### SiO2 (P3_221): tuning the band gap through the biaxial strain in the (0001) plane

The target is a band gap of 6.00 eV for SiO2 (P3_221), with a tolerance of 0.01 eV. The setting to be varied is the biaxial strain in the (0001) plane. All runs use LDA in Quantum ESPRESSO 7.5. Only the settings -1.6, -0.8, 0, +0.8 and +1.6 % can be computed. Values between them are not available.

The first run, at 0 %, gives 5.95 eV.

This is too low. One run does not show which way to go. A second run is therefore made at -0.8 %. It gives 6.00 eV. That value falls within the tolerance, and the search stops here.